The aim is to find the biaxial strain in the (010) plane at which Ge2SeS (Pmn2_1) has a band gap of 0.73 eV, within 0.03 eV. Method: rev-vdW-DF2 in Quantum ESPRESSO. The search is limited to -1.5, -1, -0.5 and 0 %, as runs at other settings are not possible.

A run at -1.5 % yields 0.44 eV. Starting at the extreme setting left a value that is too low. Every remaining setting lies on one side. The next run uses -1 % and gives 0.56 eV.

By a straight line through the last two points, the target lies at about -0.29 %. -0.5 % is the nearest setting and gives 0.67 eV. A straight line through the last two runs reaches the target at about -0.23 %. The nearest available setting is 0 %, which gives 0.80 eV. Neither neighbour is within the tolerance: -0.5 % and 0 % bracket 0.73 eV but both miss. Closest: -0.5 %, at 0.67 eV. A straight line between the two gives roughly -0.27 %.